Finding the strain along [11-20] under uniaxial stress at which MnTe (NiAs type) reaches a target uniaxial stress

We determine at what strain along [11-20] under uniaxial stress the uniaxial stress of MnTe (NiAs type) comes to -1.046 GPa within a tolerance of 0.100 GPa. The calculations are carried out with PBEsol in GPAW. The setup permits computations at -2, -1, +1 and +2 %, and no further settings are included in the series.

The first run, at +2 %, gives 1.012 GPa.

As the current result is too high and more stretching needs more tensile stress, the search continues on the side this indicates, with +1 %. That run gives 0.498 GPa.

A linear estimate based on the two latest runs puts the target near -2.0 %. Running at -2 %, the nearest available setting, we obtain -0.984 GPa.

The result therefore agrees with the target of -1.046 GPa within the tolerance, and no further runs are needed.